To identify a crystal with a band gap of 1.2 eV (tolerance 0.1 eV) among 10 crystals of space group C2 that contain arsenic, candidates were calculated sequentially with HSE06@PBE in GPAW. The calculations were performed on structures previously relaxed with PBE. Known values of the mean atomic mass for all candidates are given in the following table.

```
candidate,mean atomic mass (u)
Al3As2PO12,25.2
Al2GaInSb2As2,79.0
Al5Sb2AsP2,51.5
Al5Sb2As2P,55.9
Sb2AsPO10,36.4
K4Na4SiGe3As8,54.7
AgAu3As4O12,59.5
K2Na2SiGeAs4,52.5
Al2Ga3InAs6,69.0
K4Na4Si3GeAs8,50.2
```

For crystals of space group C2 that contain arsenic, earlier results indicate that a higher mean atomic mass mostly goes with a smaller band gap. The next candidate is chosen on this basis.

Starting with Sb2AsPO10, the result is 3.8 eV.

Since the value is above the target, AgAu3As4O12 is chosen next for its higher mean atomic mass of 59.5 u. It yields 2.9 eV.

Too high. Moving to a higher mean atomic mass, the next run is Al2GaInSb2As2 (mean atomic mass 79.0 u), with a result of 0.7 eV.

A linear estimate from the last two results gives a mean atomic mass of roughly 74.6 u. The closest remaining candidate is Al2Ga3InAs6 (69.0 u), with a result of 1.2 eV.

The crystal therefore matches the target, and no further candidates are needed.